### Searching crystals of space group Pn-3m for a target shear modulus

We search among 8 crystals of space group Pn-3m for one with a shear modulus of 62.63 GPa within 2.00 GPa, computing one candidate at a time with PET-OMat-S in UPET.

Earlier calculations give the mean nearest-neighbour distance for every candidate, as the following table shows.

| candidate | mean nearest-neighbour distance (Å) |
|---|---|
| Na2O | 2.189 |
| Al2NiCu5 | 2.510 |
| Hg3As2 | 2.845 |
| Cd3Sb2 | 2.970 |
| Mg3ZnSi2 | 2.709 |
| Co2Si3Ge | 2.359 |
| Co2SiGe3 | 2.420 |
| Mg3CdGe2 | 2.801 |

Among crystals of space group Pn-3m, a larger mean nearest-neighbour distance has mostly gone together with a lower shear modulus in earlier results, and the search makes use of this.

The first candidate is Mg3CdGe2, and its shear modulus comes out as 25.23 GPa.

The result lies below the target. We move to a smaller mean nearest-neighbour distance and choose Co2Si3Ge (2.359 Å), which yields 63.41 GPa.

This crystal matches the target of 62.63 GPa, and the search stops after two runs.